Finding a target electron affinity among films with (100) faces that contain arsenic

The task is to find, among 16 films with (100) faces that contain arsenic, a crystal with an electron affinity of 4.59 eV, within 0.08 eV. Candidates are calculated one after another with PBE in CP2K 2026.2. The calculations use structures that had previously been relaxed with PBEsol.

The table below lists the band gap of every candidate, taken from earlier calculations.

```
candidate         crystal structure    film  band gap (eV)
Ga5SbAs2P2(100)               I-4m2   8.0 Å          0.611
Ca4SbAsO(100)                  I4mm   9.1 Å          0.377
Al4GaAs5(100)                  Imm2   4.0 Å          1.893
AlGa2In2As5(100)               Imm2   8.2 Å          0.961
Al2GaAs2P(100)                 Imm2   5.9 Å          0.266
Zr4As4C(100)                 I4/mmm   9.3 Å          0.256
Ga3As2P(100)                   Imm2   5.9 Å          0.254
GaIn2As3(100)                  Imm2   6.3 Å          0.351
BaZnAsF(100)                 P4/nmm   4.2 Å          1.028
AlIn2Sb2As(100)                Imm2   4.4 Å          1.284
AlGa4As5(100)                  Imm2   8.1 Å          1.025
In3As2N(100)                   Imm2   4.0 Å          1.575
Ga3In2As5(100)                   C2  13.8 Å          0.855
Ga5SbAs4(100)                  Imm2   6.1 Å          0.183
Ga2InAs2P(100)                I-4m2   4.0 Å          1.180
Ga3SbAs2(100)                 I-4m2  10.3 Å          0.541
```

Since earlier results for films with (100) faces that contain arsenic show that a larger band gap mostly comes with a smaller electron affinity, the candidates are chosen with this in mind.

The calculation for Ga3In2As5(100), the first candidate, yields 3.80 eV.

The value is below the target, which points to a smaller band gap. Accordingly, Zr4As4C(100) (band gap 0.256 eV) is calculated and gives 4.22 eV.

Too low. We move to a smaller band gap and take Ga5SbAs4(100), whose band gap is 0.183 eV. The result is 4.58 eV.

This crystal is therefore the one that was sought, and the search ends here.